**Locating a crystal of specified band gap among crystals that contain tin**

Among 10 crystals that contain tin, one is sought whose band gap lies within 0.10 eV of 2.93 eV. The band gap is obtained candidate by candidate from PBEsol calculations in the unnamed code. The following table gives, for each candidate, the volume per atom as found in earlier calculations.

\begin{tabular}{lr}
\hline
candidate & volume per atom (Å³) \\
\hline
MgZnSn6O8 (P1) & 17.145 \\
Mg2SiSnN4 (P2\_1) & 12.151 \\
Hf2SnPb3O9 (P4/mmm) & 13.823 \\
ZrSi2SnO8 (P3m1) & 22.218 \\
InCu6Sn (Fm-3m) & 13.686 \\
AlInSn4As2 (P-6m2) & 24.718 \\
Ge3Sn4C (P-43m) & 24.950 \\
InNiAu2Sn2 (Immm) & 19.240 \\
Si5SnN8 (Pm) & 11.332 \\
Sn5PbS6 (C2/m) & 23.971 \\
\hline
\end{tabular}

For crystals that contain tin, earlier calculations indicate that the band gap is mostly smaller where the volume per atom is larger. The selection of candidates follows this trend.

InNiAu2Sn2 is taken first. Its band gap is 0.00 eV.

With the result below the target, Si5SnN8 follows, having a volume per atom of 11.332 Å³, which is smaller. Its result is 2.94 eV.

The result falls within the tolerance of the target, so this is the crystal being sought.